Goal: a formation energy of -0.44 eV/atom, within 0.06 eV/atom. Candidates: 9 crystals that contain strontium. Method: PBEsol in GPAW, one candidate per run.

Earlier calculations give the volume per atom of each candidate. The table lists them.

| candidate | structure | volume per atom (Å³) |
|---|---|---|
| SrTi2PbO6 | Fm-3m | 12.0 |
| Sr2MgB2Se6 | C2/m | 23.9 |
| Ba3SrSi8 | Cmmm | 23.9 |
| Na4SrCS | P-6m2 | 23.2 |
| Sr2PCl | R-3m | 29.0 |
| SrMnTeO6 | P312 | 13.4 |
| SrHfSe3 | P4mm | 28.0 |
| SrPbO2 | P4/mmm | 17.1 |
| SrSnBi2 | I4/mmm | 30.2 |

We choose by volume per atom. For crystals that contain strontium, a larger volume per atom has mostly gone with a higher formation energy.

SrMnTeO6 is calculated first. Its formation energy is -1.90 eV/atom.

Too low. Next is Sr2MgB2Se6, whose volume per atom is larger (23.9 Å³). The result is -0.93 eV/atom.

Draw a straight line through the last two results. It meets the target at a volume per atom of about 29.2 Å³. So we try Sr2PCl, whose volume per atom is 29.0 Å³. It gives -1.71 eV/atom.

The rule of thumb did not hold for Sr2PCl. Its result moved away from the target. The volume per atom is not all that counts. The search goes on. Since the result falls short of the target, SrSnBi2 follows, with a larger volume per atom of 30.2 Å³, and yields -0.43 eV/atom.

This is the crystal we were looking for.